# Screening crystals that contain sulfur for a desired volume per atom

This section searches 14 crystals that contain sulfur for one whose volume per atom equals 28.514 Å³, allowing a deviation of 0.400 Å³. Each candidate is calculated separately in LAMMPS 22 Jul 2025 with Stillinger-Weber. The table below gives the mean atomic mass of the candidates, known before the search begins.

| candidate | structure | mean atomic mass (u) |
|---|---|---|
| Zn2CdS3 | R3 | 56.56 |
| CdHgS2 | Pmn2_1 | 94.28 |
| Cd3HgTe3S | R3m | 119.08 |
| Zn3Cd2Se4S | R3m | 76.89 |
| Cd5Te4S | R3m | 110.45 |
| Cd3Hg4Se3S4 | R3m | 107.48 |
| Cd4TeSe2S | Pmm2 | 95.91 |
| Hg2TeS | Cm | 140.21 |
| Zn2Cd2HgS5 | R3m | 71.65 |
| Cd2Hg6Te6SeS | R3m | 144.06 |
| ZnCd2HgS4 | P-4m2 | 77.38 |
| Cd4TeSe2S | Cm | 95.91 |
| Zn3CdHg2S6 | P1 | 75.17 |
| Cd2SeS | Cc | 83.96 |

The choice of candidates draws on earlier results for crystals that contain sulfur, which indicate that a higher mean atomic mass mostly goes together with a larger volume per atom.

The search begins with Cd2SeS, for which the calculation gives 26.230 Å³. The result is below the target, which points to a crystal with a higher mean atomic mass. For Cd4TeSe2S (Cm), with a mean atomic mass of 95.91 u, the value obtained is 28.385 Å³. As this value is within the tolerance of the target, the search is concluded, and this crystal is the one sought.